Among 8 crystals of space group P6/mmm that contain tin, we look for one with a longitudinal speed of sound of 4.687 km/s, within 0.020 km/s, calculating the longitudinal speed of sound with PBEsol in the unnamed plane-wave code for one candidate at a time.

Earlier calculations give the mean nearest-neighbour distance for every candidate, as summarised in the following table.

| candidate | mean nearest-neighbour distance (Å) |
|---|---|
| Mn3Ge2Sn | 2.4933 |
| InNi3Sn2 | 2.6014 |
| Ni3Sn2Sb | 2.6081 |
| In2Ni3Sn | 2.5974 |
| CoSn | 2.5786 |
| Ni3AuSn2 | 2.5825 |
| IrSn | 2.7200 |
| Ni3CuSn2 | 2.5463 |

Among crystals of space group P6/mmm that contain tin, a larger mean nearest-neighbour distance has mostly gone together with a lower longitudinal speed of sound in earlier results. This trend guides which candidate we try next. We begin with In2Ni3Sn, whose longitudinal speed of sound comes out at 4.781 km/s. Since the value is too high, the next candidate should have a larger mean nearest-neighbour distance. We chose Ni3Sn2Sb, with 2.6081 Å, and found 4.789 km/s. Against expectation, the value for Ni3Sn2Sb moved away from the target, so the mean nearest-neighbour distance is only part of the picture. We continue nonetheless. To bring the result down, we pick a crystal with a larger mean nearest-neighbour distance, namely IrSn (2.7200 Å), and obtain 4.688 km/s. The result falls within the tolerance, so this is the crystal the search was after.